**Screening crystals of three elements for a target longitudinal speed of sound**

From a set of 12 crystals of three elements, a crystal with a longitudinal speed of sound of 9.560 km/s is sought, with a tolerance of 0.200 km/s. The longitudinal speed of sound is computed for one candidate at a time using PBEsol+D3(BJ) in GPAW 26.7.0.

The following table lists the candidates and their known mean atomic mass.

```
candidate                  mean atomic mass (u)
NaCdF3 (cubic perovskite)                    38
GaInSe2 (P4/mmm)                             86
Zn4SeS3 (P-43m)                              55
GaBP2 (R3m)                                  36
GaBP2 (P3m1)                                 36
Al3AsP2 (P3m1)                               36
Sr4Te3S (Pm-3m)                              96
B2SbAs (P-4m2)                               55
GaAl3N4 (P-43m)                              26
CsSnAs (P6_3mc)                             109
Sr4TeS3 (Pm-3m)                              72
B12AsP (R3m)                                 17
```

Previous calculations on crystals of three elements show a tendency for the longitudinal speed of sound to be lower when the mean atomic mass is higher. This tendency informs the choice of the next candidate.

The first calculation is carried out for GaInSe2 and yields a longitudinal speed of sound of 3.942 km/s. This is too low, so a crystal with a lower mean atomic mass is chosen next: B12AsP, with a mean atomic mass of 17 u. It gives 11.861 km/s. Since the result exceeds the target, the next candidate should have a higher mean atomic mass. NaCdF3, at 38 u, is selected and yields 4.830 km/s. A straight line through the last two results places the target at a mean atomic mass of about 24 u. Of the remaining candidates, GaAl3N4 comes closest, at 26 u, and gives 9.444 km/s. This crystal meets the criterion, and no further candidates need to be examined.